Target: a minimum direct gap of 2.328 eV for ZnS (zinc blende), within 0.030 eV, set by pressure. Runs use AM05 in ABINIT. The choice of setting is restricted to 0, 3, 6, 9 and 12 GPa.

At 0 GPa, the first result is 2.162 eV.

Since the first run, at an extreme setting, came out too low, only the settings on one side remain. Setting 6 GPa follows and gives 2.456 eV.

By a straight line through the last two results, the target lies at about 3.4 GPa. Run at the nearest setting, 3 GPa: 2.319 eV.

This meets the target within the tolerance, and no further runs are needed.